## A search for a set electron affinity across films with (11-20) faces

Goal: pick, from 10 films with (11-20) faces, a crystal with an electron affinity of 4.25 eV within 0.06 eV. The electron affinity comes from r2SCAN+rVV10 runs in the unnamed plane-wave code, one candidate at a time. Before these runs, PBEsol relaxes each crystal structure. Earlier calculations give the band gap of each candidate, as listed below.

```json
[
  {"candidate": "CaFeSO(11-20)", "crystal structure": "P6_3mc", "film": "7.5 Å", "band gap (eV)": 0.6},
  {"candidate": "Zn3Hg2TeS4(11-20)", "crystal structure": "–", "film": "8 Å, Te at the surface", "band gap (eV)": 1.9},
  {"candidate": "AlIn4As2P3(11-20)", "crystal structure": "R3m", "film": "6.2 Å", "band gap (eV)": 0.8},
  {"candidate": "CdHg4Te4Se(11-20)", "crystal structure": "R3m", "film": "6.8 Å", "band gap (eV)": 1.1},
  {"candidate": "La3YO6(11-20)", "crystal structure": "P3m1", "film": "3.8 Å", "band gap (eV)": 3.2},
  {"candidate": "AlInAsP(11-20)", "crystal structure": "R3m", "film": "4.1 Å", "band gap (eV)": 2.2},
  {"candidate": "GaIn3AsN3(11-20)", "crystal structure": "P3m1", "film": "3.6 Å", "band gap (eV)": 1.6},
  {"candidate": "GeSnPb3C3(11-20)", "crystal structure": "P3m1", "film": "7.9 Å", "band gap (eV)": 0.4},
  {"candidate": "Al2GaSb3(11-20)", "crystal structure": "P3m1", "film": "4.3 Å", "band gap (eV)": 1.5},
  {"candidate": "In3AsPN(11-20)", "crystal structure": "P3m1", "film": "6.0 Å", "band gap (eV)": 0.7}
]
```

Earlier results for films with (11-20) faces show that a larger band gap mostly goes with a smaller electron affinity. This guides the choice of the next candidate.

We start with Al2GaSb3(11-20), which gives 3.72 eV. To raise the value, we pick a crystal with a smaller band gap, CdHg4Te4Se(11-20) at 1.1 eV. It gives 4.12 eV. Fitting a straight line to the last two points gives a band gap of roughly 1.0 eV. Of the remaining crystals, AlIn4As2P3(11-20) comes closest at 0.8 eV. It yields 4.65 eV. After three runs, the search stops with no hit. The rule that guides it points to a band gap from 0.8 eV to 1.1 eV, and the remaining candidates all lie outside that window. CdHg4Te4Se(11-20) comes closest, with 4.12 eV.